Among 13 films with (100) faces, we want the one whose ionisation energy lies within 0.200 eV of 9.203 eV. We calculate the ionisation energy for one candidate at a time with HSE06, using VASP 6.6.1. Before these calculations, all structures had been relaxed with PBE. The band gaps of the candidates, known from earlier calculations, are as follows:

| candidate | crystal structure | film | band gap (eV) |
|---|---|---|---|
| Al5AsP3N(100) | – | 8 Å, N at the surface | 2.047 |
| CsGaS2(100) | C2/c | 10.7 Å | 3.505 |
| Si3GeSn2(100) | Imm2 | 8.3 Å, H-capped | 1.418 |
| K2PdAs2(100) | Cmcm | 13.2 Å | 1.062 |
| Pb3SeS2(100) | C2/m | 12.9 Å | 1.579 |
| SiGeO4(100) | P-42_1m | 8.7 Å | 4.684 |
| Li3PSe4(100) | I-42m | 8.9 Å | 2.127 |
| Mg6SiGe2(100) | Immm | 4.5 Å | 0.837 |
| ZrO2(100) | P4_2/nmc | 5.4 Å | 4.110 |
| In2AsP(100) | Pmn2_1 | 8.6 Å | 1.645 |
| AlIn2Sb3(100) | I-4m2 | 9.2 Å | 1.408 |
| Si2GeN4(100) | P2_1/m | 13.5 Å | 2.122 |
| SnPbSe2(100) | P4/nmm | 4.3 Å | 1.873 |

In earlier results for films with (100) faces, candidates with a larger band gap mostly showed a higher ionisation energy. That trend guides the selection here.

The calculation for Pb3SeS2(100), our first candidate, returns 4.995 eV. The result falls short, so we pick ZrO2(100), with a larger band gap of 4.110 eV. Its result is 5.915 eV. That is below the target, so the next candidate should have a larger band gap: SiGeO4(100), whose band gap is 4.684 eV. It gives 9.732 eV. Based on the results so far and the rule used to guide the search, the crystal we want should have a band gap between 4.110 eV and 4.684 eV. None of the remaining untried candidates falls in that range. The closest result was that of SiGeO4(100), at 9.732 eV.